Goal: a substitution energy of 7.711 eV, to within 0.300 eV. The candidates are 9 bismuth-doped crystals. PBEsol calculations in VASP are run for one at a time. We start from earlier calculations. They give the following distance to the site's neighbours for the candidates.

| candidate | crystal structure | defect | mean distance to neighbours (Å) |
|---|---|---|---|
| NaAlTeS | Pmm2 | Bi-doped, cell of 32 atoms | 2.68 |
| Cu4SeO | P-43m | Bi-doped, cell of 24 atoms | 2.55 |
| LiMoC2 | R-3m | Bi-doped, cell of 28 atoms | 2.35 |
| WO3 | P4/ncc | Bi-doped, cell of 32 atoms | 2.06 |
| Si2SnO6 | C2 | Bi-doped, cell of 36 atoms | 2.11 |
| Ca2Au2Pb | P4/mbm | Bi-doped, cell of 30 atoms | 3.48 |
| La5Sb3 | P6_3/mcm | Bi-doped, cell of 32 atoms | 3.39 |
| CdHg5Te6 | P1 | Bi-doped, cell of 24 atoms | 3.10 |
| Sr2ZrSnO6 | I4/m | Bi-doped, cell of 30 atoms | 2.73 |

A rule from earlier results applies to bismuth-doped crystals. Those with a larger distance to the site's neighbours mostly have a lower substitution energy. So the distance to the site's neighbours guides the choice. First up: Bi-doped LiMoC2, with a substitution energy of 6.742 eV. Too low. We move to a smaller distance to the site's neighbours and pick Bi-doped Si2SnO6 (2.11 Å). The result is 2.438 eV. The result for Bi-doped Si2SnO6 moved away from the target. The rule of thumb failed here. Distance to the site's neighbours is not all that counts. The search goes on. Being too low, this points towards a smaller distance to the site's neighbours. The candidate Bi-doped WO3, with a distance to the site's neighbours of 2.06 Å, gives 7.879 eV. The result matches 7.711 eV within the tolerance. The search among the crystals stops here.